### Selecting from crystals of space group C2/c by band gap

Exercise: search 10 crystals of space group C2/c for a band gap of 1.7 eV. The tolerance is 0.1 eV. We calculate one candidate at a time with r2SCAN in the unnamed code. For all candidates, the mean atomic mass is known in advance. The values are as follows.

| candidate | mean atomic mass (u) |
|---|---|
| V2O5 | 26.0 |
| Nb2O5 | 38.0 |
| VAg3O4 | 54.8 |
| Ta2O5 | 63.1 |
| Ca2In2O5 | 43.3 |
| InAuS3 | 81.6 |
| Ag2Au | 137.6 |
| MgTeH2O5 | 26.0 |
| CaCdSi2O6 | 30.5 |
| AuPt2 | 195.7 |

We can use a trend found in earlier results for crystals of space group C2/c. In these crystals, the band gap is mostly smaller where the mean atomic mass is higher. That guides our choice.

We start with Ag2Au. The calculation gives 0.0 eV. The last result lies below the target. We pick InAuS3, since its mean atomic mass of 81.6 u is lower. Its result is 0.7 eV. This is too low. So we choose a crystal with a lower mean atomic mass: Ca2In2O5, with 43.3 u. It gives 1.7 eV. This lies within the tolerance. The search therefore stops at this crystal.